## Ga3InAs3P (Pmm2): strain along [010] under uniaxial stress required for a given volume per atom

Calculations with PET-OMAD-S in UPET 0.3.1 are used to find the strain along [010] under uniaxial stress at which the volume per atom of Ga3InAs3P (Pmm2) equals 23.64 Å³ to within 0.03 Å³. The search is confined to -3, -1.5, 0, +1.5 and +3 %, since runs are possible at these settings only.

Run 1 at 0 %: 23.35 Å³. Status: the value is too low. It is known that stretching a crystal usually gives it more volume. Setting +1.5 % lies on the side this indicates, and its result is 23.51 Å³. A straight line through the two latest points meets the target near +2.7 %, so +3 % is chosen. Result: 23.66 Å³. This agrees with the target within tolerance, which ends the search.